Which of 11 crystals that contain nitrogen has a band gap of 1.840 eV, within 0.200 eV? We calculate the band gap for one candidate at a time with LDA in PySCF 2.15.1. All structures had been relaxed beforehand with r2SCAN. Below, the candidates are listed with their known mean atomic mass.

```
candidate    structure  mean atomic mass (u)
Li2TiN2          P-3m1                 17.95
Li2SnN2          P-3m1                 32.12
Li5TiAs2N       P4/mmm                 27.38
Ti2CN             P3m1                 30.44
Al2In4Sb3N3       P3m1                 76.71
YScGaN3           P3m1                 40.93
GaN           P4_2/mnm                 41.87
CaAlNO          Pmc2_1                 24.27
AlB3N4          P6_3mc                 14.43
Si3N4           P6_3/m                 20.04
BN            wurtzite                 12.41
```

Earlier results for crystals that contain nitrogen suggest a rule. Those with a higher mean atomic mass mostly show a smaller band gap, and this steers the choice.

We start with Li5TiAs2N and obtain a band gap of 0.000 eV. We need a higher value and therefore a lower mean atomic mass. The next candidate, AlB3N4 (14.43 u), yields 4.983 eV. A straight line through the last two results puts the target at a mean atomic mass of about 22.60 u. Of those left, CaAlNO comes nearest (24.27 u), and it gives 1.770 eV. With this result the target of 1.840 eV is met, and the search among the crystals is complete.